Which of the crystals of three elements has the required maximum zone-centre phonon frequency without LO shift

The task is to find a crystal with a maximum zone-centre phonon frequency without LO shift of 768.00 cm⁻¹, within 20.00 cm⁻¹, among 9 crystals of three elements. The maximum zone-centre phonon frequency without LO shift of each candidate is computed separately with PBE in VASP.

Values of bulk modulus for the candidates, known from earlier calculations, are given in the table.

| candidate | bulk modulus (GPa) |
|---|---|
| Mg2ZnS3 (P3m1) | 59.66 |
| AgPO3 (Fd-3m) | 199.44 |
| KInSn (half-Heusler) | 21.25 |
| GaIn2As3 (I-4m2) | 51.73 |
| CdSiN2 (P3m1) | 135.78 |
| ScInN2 (P4/mmm) | 177.54 |
| PdPtSi (half-Heusler) | 183.94 |
| LiGa2Ni (Heusler) | 87.60 |
| Mg4Te3S (P-4m2) | 38.13 |

In earlier results for crystals of three elements, crystals with a higher bulk modulus mostly have a higher maximum zone-centre phonon frequency without LO shift. This rule, which applies to crystals of three elements, directs the search.

A first calculation, for KInSn, yields a maximum zone-centre phonon frequency without LO shift of 153.80 cm⁻¹. The result falls short of the target. We therefore choose ScInN2, whose bulk modulus is higher (177.54 GPa), and obtain 491.69 cm⁻¹. This is too low, so a crystal with a higher bulk modulus is tried next: AgPO3, whose bulk modulus is 199.44 GPa. It gives 778.89 cm⁻¹. Since this agrees with the target 768.00 cm⁻¹, the crystal sought has been found.